The transverse speed of sound of crystals that contain magnesium and the selection of a candidate

Calculations with PET-OMAD-S in UPET 0.3.1 were made one candidate at a time to find which of 12 crystals that contain magnesium had a transverse speed of sound of 1.50 km/s, with a tolerance of 0.06 km/s.

Previous calculations supplied the volume per atom of all candidates, which are set out in the following table.

\begin{tabular}{lr}
\hline
candidate & volume per atom (Å³) \\
\hline
RbMgBi (P4/nmm) & 35.0 \\
BaMgSi (P4/nmm) & 27.3 \\
Ca2MgPd2 (Immm) & 22.0 \\
Mg7Zn (P-6m2) & 21.0 \\
Mg3CdTe4 (P-43m) & 33.5 \\
MgWSe4 (P2/c) & 23.1 \\
BaMg2N2 (P2/m) & 18.0 \\
MgHgS2 (P3m1) & 23.9 \\
MgTe2 (Pa-3) & 28.6 \\
MgCu2N2 (P-3m1) & 10.2 \\
Mg4TeS3 (Cm) & 24.9 \\
Mg3As2 (C2/m) & 21.0 \\
\hline
\end{tabular}

The selection was guided by earlier results for crystals that contain magnesium, in which the transverse speed of sound was mostly lower where the volume per atom was larger.

1. A first calculation, for MgHgS2, gave a transverse speed of sound of 1.72 km/s.
2. The value lay above the target. The next candidate therefore had a larger volume per atom: BaMgSi, with 27.3 Å³, which gave 2.46 km/s.
3. Contrary to the rule of thumb, BaMgSi gave a value further from the target. The volume per atom was thus not the only factor, and the search continued. As the value was above the target, Mg3CdTe4 was calculated next, having a larger volume per atom, 33.5 Å³. It gave 1.53 km/s.

The crystal examined last was accordingly the one being looked for.